Among 15 crystals that contain oxygen, we looked for an effective electron mass of 0.124 mₑ, within 0.020 mₑ. The effective electron mass was computed with PBEsol in CP2K for one candidate at a time. All structures were first relaxed with r2SCAN. The candidates and their minimum direct gap, taken from earlier calculations, are given below.

| candidate | structure | minimum direct gap (eV) |
|---|---|---|
| Hf3GeO8 | Pmmm | 1.519 |
| CdSnO3 | C2/m | 0.677 |
| Ba3HfTi2O9 | P4/mmm | 1.916 |
| SrTa2Bi2O9 | I4/mmm | 2.719 |
| PbZrO3 | Amm2 | 2.773 |
| In2O3 | P-3m1 | 0.606 |
| Sr2ZrHfO6 | P4/mmm | 3.720 |
| YAlO3 | Imma | 4.321 |
| BaSrHf2O6 | P4/mmm | 3.974 |
| SrCaZrHfO6 | F-43m | 3.423 |
| BaSrTi2O6 | P4/mmm | 1.996 |
| Y4S3O3 | P2/m | 0.784 |
| SrGaBO4 | Pnma | 3.703 |
| SnSiO4 | I-4 | 3.654 |
| Si2GeO6 | C222 | 4.761 |

For crystals that contain oxygen, earlier results show that the effective electron mass is mostly larger where the minimum direct gap is larger. The search made use of this. The first candidate is Ba3HfTi2O9. Its effective electron mass is 0.607 mₑ. The result exceeds the target. In2O3, with its smaller minimum direct gap of 0.606 eV, gives 0.110 mₑ. It is therefore the crystal we were looking for. The search took two runs.